Target for MgZnTe2 (P3m1): an ionisation energy of 5.624 eV, within 0.009 eV. I vary the thickness of a film with (11-20) faces and calculate each setting with PBE in VASP. The settings available to me are 4.5, 6.7, 8.9 and 11.2 Å, and no others.

The first setting I try is 11.2 Å. Result: 5.512 eV.

My first run was at one end of the range of settings, and its value came out too low. That leaves only settings on one side, so I ran 6.7 Å next. It gives 5.624 eV. The result matches the target of 5.624 eV closely enough, so I end the search.